**Biaxial strain in the (001) plane as a means of setting the minimum direct gap of Cd4TeSeS2 (Cm)**

At which biaxial strain in the (001) plane does the minimum direct gap of Cd4TeSeS2 (Cm) reach 1.054 eV, within 0.006 eV? This was determined by HSE06@PBE calculations in GPAW 26.7.0. Structural relaxation was carried out beforehand with r2SCAN, and the resulting structures were used without further change. The setting may take the values -3, -2, -1 and 0 % and no others.

The search begins at 0 %, where the result is 1.179 eV. The value from the first run, taken at an end of the range, was too high. Since the search cannot go further in that direction, it proceeds to −2 %, where the value is 1.103 eV. According to a straight line through the last two values, the target should be met at roughly −3.3 %. The run at −3 %, the nearest setting available, gives 1.051 eV. This value meets the target within the tolerance, and the search is therefore complete.